There are 10 films with (100) faces to choose from, and the aim is an ionisation energy of 6.5 eV, within 0.1 eV. Each candidate's ionisation energy is computed separately at the r2SCAN level in VASP.

The mean nearest-neighbour distance of every candidate is already known from previous calculations. The values are as follows.

| candidate | crystal structure | film | mean nearest-neighbour distance (Å) |
|---|---|---|---|
| LiGaO2(100) | Pna2_1 | 8.1 Å | 1.807 |
| Sr2TiSnO6(100) | P4/mbm | 11.3 Å | 2.037 |
| Ga5As3P2(100) | Imm2 | 5.9 Å | 2.376 |
| AlGa2P3(100) | C2 | 5.8 Å | 2.333 |
| Pb2SeS(100) | Pmn2_1 | 4.3 Å | 2.775 |
| Cd5Se2S3(100) | I-4m2 | 4.2 Å | 2.502 |
| GaTlSe2(100) | I4/mcm | 8.0 Å | 2.630 |
| ZnCdHgTe3(100) | Imm2 | 4.5 Å | 2.676 |
| KCdSb(100) | P4/nmm | 9.6 Å | 3.090 |
| GeO2(100) | Pbcn | 8.6 Å | 1.831 |

The choice is guided by earlier results for films with (100) faces, in which the ionisation energy is mostly lower where the mean nearest-neighbour distance is larger.

The calculation for GaTlSe2(100), the first candidate, yields 6.1 eV.

The next candidate, Cd5Se2S3(100), has a smaller mean nearest-neighbour distance, namely 2.502 Å, since the last result was too low. Its value is 6.0 eV.

Against expectation, Cd5Se2S3(100) lies further from the target than before, which shows that the mean nearest-neighbour distance alone does not decide the outcome. We proceed with the search. To raise the result, a candidate with a smaller mean nearest-neighbour distance is needed, and AlGa2P3(100) (2.333 Å) is calculated next, giving 5.7 eV.

The calculation for AlGa2P3(100) runs counter to the rule of thumb and takes the result further from the target. Clearly, the mean nearest-neighbour distance is not the whole story, and the search continues. Being too low, the result points towards a smaller mean nearest-neighbour distance. The choice falls on GeO2(100) (1.831 Å), which gives 8.8 eV.

Being too high, the result points towards a larger mean nearest-neighbour distance. The choice falls on Sr2TiSnO6(100) (2.037 Å), which gives 6.5 eV.

This is the crystal that was looked for, and no further candidates need be examined.